### A worked search through crystals that contain carbon for a given formation energy

The question is which of 10 crystals that contain carbon has a formation energy of 0.32 eV/atom, within 0.03 eV/atom. It is answered by calculating the formation energy of the candidates one by one, with rev-vdW-DF2 in Quantum ESPRESSO 7.5. The mean atomic mass of each candidate is already known and is listed in the following table.

| candidate | mean atomic mass (u) |
|---|---|
| Tl2PbC2 (P-3m1) | 128 |
| Si4Ge3PbC2 (R3m) | 56 |
| Si2GeSnC2 (P3m1) | 45 |
| WC (R3m) | 98 |
| NbSi7Ge4C4 (P3m1) | 39 |
| SiSnPbC (Pmm2) | 92 |
| Zr2Si6Ge3C5 (P3m1) | 39 |
| Si5Ge3Sn2C4 (R3m) | 46 |
| SnC (wurtzite) | 65 |
| Au2Rh2SeC (P4mm) | 115 |

For crystals that contain carbon, the mean atomic mass and the formation energy have mostly risen together in earlier results: a higher mean atomic mass went with a higher formation energy. The next candidate is chosen on this basis. A value of 1.48 eV/atom is obtained for Tl2PbC2, the first candidate. A lower mean atomic mass should bring the value down, so Si2GeSnC2 is chosen, with 45 u. Its result is 0.07 eV/atom. A linear estimate from the last two results gives a mean atomic mass of about 60 u for the target. Among those left, Si4Ge3PbC2 is nearest with 56 u. It gives 0.32 eV/atom. The crystal that was sought has thus been found.